## A search among crystals that contain gallium for a chosen minimum direct gap

We search 15 crystals that contain gallium for a crystal whose minimum direct gap is 0.98 eV to within 0.07 eV. Each candidate is calculated separately with PBE, using VASP 6.6.1. Earlier calculations provide the volume per atom of all candidates, listed here.

| candidate | structure | volume per atom (Å³) |
|---|---|---|
| Sc4GaN5 | C2/m | 11.229 |
| Sc2AlGaB2N6 | Cm | 10.517 |
| Al3Ga4As4P3 | R3m | 22.433 |
| Ga2InP3 | Cm | 22.663 |
| Sc2GaIn3N6 | Cm | 12.092 |
| GaInBN3 | Cm | 10.796 |
| Sc4AlGa3N8 | P-4 | 13.029 |
| GaIn5P6 | Pm | 25.453 |
| Ga6As5P | P3m1 | 23.226 |
| Sc3GaN4 | Pm | 13.090 |
| LaGaIn2O6 | R3 | 13.145 |
| AlGaS3 | R32 | 18.126 |
| AlGa5As3P3 | Pm | 22.220 |
| Al3Ga2As3P2 | Cm | 22.464 |
| Al3GaP4 | P-43m | 20.869 |

Among crystals that contain gallium, a larger volume per atom has mostly gone with a smaller minimum direct gap in earlier results. This guides which candidate to try next.

The first candidate is Sc3GaN4, and its minimum direct gap comes out as 1.34 eV. This is too high, so we move to a crystal with a larger volume per atom: AlGaS3, with 18.126 Å³. It gives 1.52 eV. The result for AlGaS3 moved away from the target, against the rule of thumb, so the volume per atom is not the only factor. We continue the search. Since the result is above the target, the next candidate should have a larger volume per atom. We choose Ga2InP3 (22.663 Å³), which gives 0.77 eV. A linear estimate from the last two results places the target near a volume per atom of 21.393 Å³. The nearest remaining candidate is Al3GaP4 (20.869 Å³), which yields 1.68 eV. From a straight line through the two most recent results, the target corresponds to a volume per atom of about 22.249 Å³. The closest remaining crystal is AlGa5As3P3 (22.220 Å³), with a result of 0.95 eV. With this result inside the tolerance, the search stops here, after five runs.